The goal is a crystal with a formation energy of -2.64 eV/atom, within 0.08 eV/atom, from among 9 crystals that contain niobium. Each candidate is computed separately using PBEsol in Quantum ESPRESSO.

The mean atomic mass of each candidate is already known and is listed below.

```
candidate    structure  mean atomic mass (u)
Nb4P2O           P-6m2                  64.2
Ta3NbGa4O16         C2                  48.8
Zr4NbN5           R-3m                  52.8
TaNb2Si3C6        P3m1                  43.6
YNbSeN2          P-6m2                  57.8
RbLaTiNbO6       F-43m                  46.1
TiNb3N4           Imm2                  47.8
Na3TaNb2O9          Cm                  38.6
Ti3NbO8           Pmm2                  30.4
```

Among crystals that contain niobium, a higher mean atomic mass has mostly gone with a higher formation energy in earlier results. The choice of candidates follows this.

The first candidate is Nb4P2O. Its formation energy comes out as -0.94 eV/atom. Since the value is too high, the search moves to a lower mean atomic mass. TiNb3N4, with 47.8 u, gives -1.44 eV/atom. The value lies above the target. Next comes Ti3NbO8, which has a lower mean atomic mass, namely 30.4 u, and gives -2.95 eV/atom. To raise the value, a candidate with a higher mean atomic mass is taken: Na3TaNb2O9, at 38.6 u. The result is -2.60 eV/atom. This is the crystal sought. The search ends after four runs.